### The biaxial strain in the (001) plane that gives Na2PtH4 (I4/mmm) a chosen minimum direct gap

For Na2PtH4 (I4/mmm), the aim is to locate the biaxial strain in the (001) plane at which the minimum direct gap equals 3.26 eV within 0.01 eV. The runs below were done with HSE06 in VASP. The crystal structures used here had been relaxed beforehand with PBEsol. For this question the available runs cover -1, 0, +1 and +2 % only.

The search begins at 0 %, where the result is 3.22 eV.

The value lies below the target. With only one point it is unclear in which direction to move, so the next run is at +2 %. It gives 3.31 eV.

A linear estimate from the last two results puts the target near +0.9 %, so the next run is at +1 %, the closest setting available, and gives 3.26 eV.

This meets the target of 3.26 eV within the tolerance, and the search is complete.